Task: among 10 crystals that contain vanadium, find one with a density of states near the Fermi level of 0.49 states/eV per atom to within 0.03 states/eV per atom. Candidates are calculated one after another with revTPSS in VASP. Before these calculations, all structures had been relaxed with PBE.

The mean atomic mass of each candidate is already known:

| candidate | structure | mean atomic mass (u) |
|---|---|---|
| VBiN2F2 | Cmmm | 54 |
| V6OsGe | Pm-3 | 71 |
| V3Ge | Pm-3n | 56 |
| NbV2Si6 | C222 | 40 |
| TiVSi4 | Amm2 | 35 |
| V6FeGe | Pm-3 | 54 |
| VTlSnC | P3m1 | 97 |
| TiVSnC | P3m1 | 57 |
| NbV2In | Ama2 | 77 |
| VInSi2S2 | P4mm | 48 |

Among crystals that contain vanadium, a higher mean atomic mass mostly goes with a higher density of states near the Fermi level in earlier results. We use that to guide the choice.

1. The first run is TiVSnC, giving 0.85 states/eV per atom.
2. The last result is above the target, so the search moves to a lower mean atomic mass. NbV2Si6, with 40 u, gives 0.51 states/eV per atom.

This is the crystal we were looking for, found after two runs.